For NbWSi4 (C2/m), I searched for the biaxial strain in the (001) plane that gives a mean nearest-neighbour distance of 2.6209 Å within 0.0020 Å, using calculations with PBEsol in VASP. The settings available to me were -3, -2, -1 and 0 %, and no others.

I began with a run at −2 %, which gave 2.6019 Å. Because stretching a crystal usually moves its atoms apart, and my value was too low, I tried 0 % next and obtained 2.6314 Å.

Using the last two runs for a linear estimate, I expected the target at roughly −0.7 %. At −1 %, the closest setting I had, the result was 2.6200 Å. So the answer is −1 %, where the value is 2.6200 Å. This took three runs.

Here are all the runs described above, in the order in which I carried them out.

| strain (%) | mean nearest-neighbour distance (Å) |
|---|---|
| −2 | 2.6019 |
| 0 | 2.6314 |
| −1 | 2.6200 |